### Which of the crystals that contain sulfur has the band gap we want

Here there are 13 crystals that contain sulfur, and the goal is the one whose band gap comes to 1.3 eV, within 0.1 eV. Each candidate is calculated separately with WC, using Quantum ESPRESSO. The geometries used here come from an earlier relaxation with PBEsol. Each candidate's mean atomic mass is already available, as listed here:

```
candidate	structure	mean atomic mass (u)
ZnPb2SeS2	P-3m1	104
MgCd3Se2S2	Cm	73
Hg4TeS3	P-4m2	128
HgPtS2	P3m1	115
Zn2SeS	P-4m2	60
Zn3Hg2SeS4	R3m	80
RbKS3	Cmc2_1	44
Pb5Se2S3	R-3m	129
CsInS2	R-3m	78
Cd2SeS	P-4m2	84
Be3Hg2SeS4	R3m	64
CaLa2S4	I-42d	64
Rb2KNaS6	Cm	43
```

Earlier results for crystals that contain sulfur show that a higher mean atomic mass mostly goes with a smaller band gap, and we use that to pick the next candidate.

Our first pick is HgPtS2. It comes out at 0.7 eV. Since that is too low, Zn3Hg2SeS4, with a lower mean atomic mass of 80 u, is next. Result: 0.0 eV. The result for Zn3Hg2SeS4 moved away from the target, against the rule of thumb, so the mean atomic mass isn't the whole story. Still, the search goes on. Since that is too low, Rb2KNaS6, with a lower mean atomic mass of 43 u, is next. Result: 1.3 eV. So this is the crystal we were looking for.